A screen of films with (100) faces by work function

The goal was to find, among 9 films with (100) faces, a crystal with a work function of 4.06 eV, give or take 0.04 eV. Candidates were calculated one by one with PBEsol in the unnamed code.

The table below shows the mean nearest-neighbour distance for every candidate, taken from earlier calculations.

```json
[
  {"candidate": "BaMgAgGe2(100)", "crystal structure": "I-4m2", "film": "9.0 Å", "mean nearest-neighbour distance (Å)": 2.75},
  {"candidate": "HfTiB2(100)", "crystal structure": "Pmn2_1", "film": "9.4 Å", "mean nearest-neighbour distance (Å)": 2.07},
  {"candidate": "Co3PdGe4(100)", "crystal structure": "–", "film": "11 Å, Pd at the surface", "mean nearest-neighbour distance (Å)": 2.36},
  {"candidate": "MgZn4O5(100)", "crystal structure": "C2/m", "film": "13.0 Å", "mean nearest-neighbour distance (Å)": 2.01},
  {"candidate": "BaCdAgGe2(100)", "crystal structure": "–", "film": "9 Å, Cd at the surface", "mean nearest-neighbour distance (Å)": 2.74},
  {"candidate": "NiPdGe2(100)", "crystal structure": "Pmn2_1", "film": "5.2 Å", "mean nearest-neighbour distance (Å)": 2.35},
  {"candidate": "ThNi2P2(100)", "crystal structure": "P4/nmm", "film": "6.1 Å", "mean nearest-neighbour distance (Å)": 2.37},
  {"candidate": "MnCoTeC(100)", "crystal structure": "Pmn2_1", "film": "8.8 Å", "mean nearest-neighbour distance (Å)": 2.01},
  {"candidate": "InSnBi(100)", "crystal structure": "I4mm", "film": "9.0 Å", "mean nearest-neighbour distance (Å)": 3.21}
]
```

This rule held for films with (100) faces in earlier results: those with a larger mean nearest-neighbour distance mostly had a smaller work function. It shaped the order of the search.

The calculation for MgZn4O5(100), the first candidate, gave 4.94 eV. With the result too high, the next pick was BaCdAgGe2(100), whose mean nearest-neighbour distance was larger at 2.74 Å. It gave 3.63 eV. Fitting a straight line to the two latest results gave a mean nearest-neighbour distance of about 2.50 Å. The nearest remaining candidate, ThNi2P2(100) with 2.37 Å, yielded 4.06 eV. That was close enough to 4.06 eV, so this crystal was the one the search had been looking for. It took three runs.